At which biaxial strain in the (0001) plane does the volume per atom of Si9Ge5 (R3m) come to 20.369 Å³, within 0.070 Å³? This is determined with PBEsol in Quantum ESPRESSO. Calculations are available for -4.5, -3, -1.5 and 0 % only.

Starting at -4.5 %, a value of 19.474 Å³ is obtained. So far the value is too low. -3 % is tried next, since stretching a crystal usually gives it more volume. It gives 19.924 Å³. Linear estimation from the last two results gives about -1.5 %. At -1.5 %, the nearest setting available, 20.391 Å³ is obtained. This is within the tolerance, and the search is ended.